**Searching crystals of four elements for a crystal with a chosen formation energy**

Calculations with PBE in CP2K, one candidate at a time, are used to find which of 10 crystals of four elements has a formation energy of -2.421 eV/atom, allowing 0.090 eV/atom.

What earlier calculations tell us about the mean nearest-neighbour distance of the candidates is summarised in this table.

| candidate | structure | mean nearest-neighbour distance (Å) |
|---|---|---|
| Ca2TiRuO6 | I4/m | 2.06 |
| LuTi2S4I | P4/mmm | 2.47 |
| TiPbTeO2 | P4/mmm | 2.38 |
| Ca2MgGe2Pb | I-4 | 3.04 |
| SrLi3AlTe4 | P-43m | 2.78 |
| HfTaZnRe | F-43m | 2.81 |
| KNa2SbI6 | P4/m | 3.17 |
| In3CoAg2Sn2 | Pm | 2.74 |
| SrHfAl2O6 | R32 | 1.97 |
| ZrHfTi2Si4 | Pmmm | 2.69 |

The choice is guided by a trend seen in earlier results for crystals of four elements: those with a larger mean nearest-neighbour distance mostly have a higher formation energy as well.

For TiPbTeO2, the first crystal tried, the result is -1.249 eV/atom.

The value lies above the target. A smaller mean nearest-neighbour distance is needed, and SrHfAl2O6, with 1.97 Å, gives -3.002 eV/atom.

A linear estimate places the target at a mean nearest-neighbour distance of around 2.11 Å, so the next candidate is Ca2TiRuO6, whose mean nearest-neighbour distance is 2.06 Å. It gives -2.468 eV/atom.

Ca2TiRuO6 delivers -2.468 eV/atom, within range of -2.421 eV/atom, which brings the search to an end.